Matching a desired maximum zone-centre phonon frequency without LO shift within a set of crystals that contain lead

We want to find, among 12 crystals that contain lead, one whose maximum zone-centre phonon frequency without LO shift is 261 cm⁻¹ to within 20 cm⁻¹. Each candidate is calculated in turn with SevenNet-0 in SevenNet.

We already know the mean atomic mass of every candidate, as the table below shows.

```
candidate            mean atomic mass (u)
SrHf2PbO6 (Amm2)                    74.78
Si5Ge3PbC3 (Cm)                     50.13
ZrHfPb2O6 (I4mm)                    78.01
Sn4PbTe4S (R3m)                    122.45
LiAlPb2O6 (Pmm2)                    54.43
Pb6Te5O (C2/m)                     158.10
Si2PbN4 (I-42d)                     45.63
Ba4Sn3PbO12 (Im-3m)                 65.23
Sr2CrPbO6 (Fm-3m)                   53.04
TiTaPb2O6 (P4/mmm)                  73.92
Sr2ZrPbO6 (I4/m)                    56.97
Zr2Pb3Se7 (I4/mmm)                 113.07
```

Earlier results help here. Among crystals that contain lead, those whose mean atomic mass is higher mostly have a maximum zone-centre phonon frequency without LO shift that is lower, and this guides the choice.

For Sn4PbTe4S, the first candidate, the result is 169 cm⁻¹.

That falls short, so a crystal with a lower mean atomic mass is next. For Zr2Pb3Se7, with a mean atomic mass of 113.07 u, we find 235 cm⁻¹.

The result is too low. Following the rule of thumb, we pick ZrHfPb2O6, which has a lower mean atomic mass of 78.01 u, and obtain 780 cm⁻¹.

Here the search comes to an end without success. According to the guiding rule and the values computed so far, the wanted crystal should have a mean atomic mass from 78.01 u to 113.07 u, but no untried candidate lies in that range. The nearest result was that of Zr2Pb3Se7, 235 cm⁻¹.